## Searching single layers that contain selenium for a chosen electron affinity

We ask which of 12 single layers that contain selenium has an electron affinity of 5.6 eV, within 0.1 eV. The electron affinity is calculated with HSE06+D3 in VASP 6.6.1, one candidate at a time.

Earlier calculations give the band gap of each candidate, as listed in the following table.

```
candidate   band gap (eV)
Al2Se5                2.4
Ga2Se5                2.3
Hf2TiSe4S2            1.0
HfSe2                 1.3
ZrSn3Se8              0.8
SbSe2                 1.7
BiSe2                 1.8
MgPSe3                3.1
Sb2Te2Se              1.0
AlIn2Se3              2.8
Mg2Al2Se5             2.3
AsSe2                 2.6
```

Within single layers that contain selenium, earlier results link a larger band gap to a smaller electron affinity in most cases, which offers a guide for the search.

The first candidate is AlIn2Se3, and its electron affinity comes out as 3.7 eV. As the value is too low, the next candidate should have a smaller band gap. For Hf2TiSe4S2, with 1.0 eV, the calculation gives 5.1 eV. Since the value is too low, we move to a crystal with a smaller band gap, namely ZrSn3Se8 at 0.8 eV. Its result is 5.6 eV. The search thus ends with this crystal, which matches the target of 5.6 eV within the tolerance. In total it took three runs.